A wanted volume per atom among crystals that contain iron

The aim is to find, among 13 crystals that contain iron, one with a volume per atom of 23.0 Å³, to within 0.5 Å³. Candidates are calculated one after another with PBE, using VASP. The mean atomic mass of each candidate is already known and is listed below.

| candidate | structure | mean atomic mass (u) |
|---|---|---|
| LaMg4Fe | P-62m | 48.66 |
| Fe5Co4Ni | P4/mmm | 57.36 |
| Fe3W3Ge2 | Pmmm | 108.04 |
| LiHfFeO4 | I-4m2 | 43.61 |
| Li2Nd3Fe6 | Im-3m | 71.06 |
| RbSmFe4As4 | P4/mmm | 75.89 |
| YAl6Fe6 | Immm | 45.07 |
| Tb3GaFeS7 | P6_3 | 68.90 |
| Y6FeNi | Pmc2_1 | 81.00 |
| Lu2Al3Fe | R-3m | 81.12 |
| Tm4Fe3Sb8 | I222 | 121.16 |
| Fe3Ni2Pt | P4/mmm | 80.00 |
| FeCoB | Fmmm | 41.86 |

In previous results for crystals that contain iron, the volume per atom is mostly larger when the mean atomic mass is higher. That trend guides which candidate to try. First calculated: Fe3W3Ge2, giving 14.0 Å³. Too low, so a higher mean atomic mass is wanted next. Tm4Fe3Sb8, with 121.16 u, gives 23.4 Å³. The result is within the tolerance. This is the crystal we were searching for.